For CeCu2Si2 (I4/mmm), I searched for the pressure that brings the lattice parameter c to 9.66 Å ± 0.01 Å. All runs used r2SCAN in VASP. The available settings are limited to 0, 4, 8 and 12 GPa, and I have no runs at any other value.

The first run, at 0 GPa, gave 9.75 Å. The last value was too high. Because pressure usually shortens the lattice parameters, I chose 4 GPa for the next run, and it gave 9.66 Å. The result lies within the tolerance of the target, so no further runs are needed.